The task is to find, among 10 crystals that contain silver, a crystal with a longitudinal speed of sound of 4.186 km/s. The tolerance is 0.050 km/s. The calculations use PET-MAD-S 1.6 in UPET, one candidate at a time.

For each candidate, earlier calculations provide the volume per atom. The table collects these values.

| candidate | structure | volume per atom (Å³) |
|---|---|---|
| Al2CuAgTe4 | Aem2 | 29.2 |
| AlInAg2Te4 | I-4 | 32.3 |
| ZrAg | P4/nmm | 20.1 |
| Rb2AgSbI6 | P4/mmm | 43.5 |
| RbKAlAgF6 | F-43m | 14.9 |
| AgMo | Cmmm | 16.5 |
| AgWO3 | cubic perovskite | 11.8 |
| Cu3AgBr4 | P-43m | 24.3 |
| SrAgBiSe3 | P2_1/m | 27.6 |
| CaAg2S2 | P-3m1 | 20.9 |

We use a rule from earlier results for crystals that contain silver. In these crystals, the longitudinal speed of sound mostly falls as the volume per atom rises. So a larger volume per atom points to a lower longitudinal speed of sound.

The first crystal tried is SrAgBiSe3. The result is 3.206 km/s. This result is too low. A crystal with a smaller volume per atom is tried next. That is ZrAg, with a volume per atom of 20.1 Å³. It gives 4.372 km/s. Drawing a straight line through the two latest results gives a volume per atom of about 21.3 Å³. The nearest candidate left is CaAg2S2, with a volume per atom of 20.9 Å³. Its result is 4.209 km/s. This is within the tolerance of the target. This crystal is the one we were looking for.